Calculations with SevenNet-l3i5 in SevenNet were used to establish at which biaxial strain in the (010) plane the density of Ta2O5 (C2/m) comes to 5.73 g/cm³, with a tolerance of 0.01 g/cm³. Of all conceivable settings, runs are possible only at -2.25, -1.5, -0.75 and 0 %.

The search was started at -0.75 %, where a value of 5.68 g/cm³ was obtained. As the result is too low and stretching a crystal usually lowers its density, the search was moved accordingly. With -2.25 %, 5.78 g/cm³ was obtained. From a straight line through the last two points, the target is expected at approximately -1.50 %, so the nearest available setting, -1.5 %, was used next, giving 5.73 g/cm³. The required value of 5.73 g/cm³ is reproduced within the tolerance. No further settings were tried.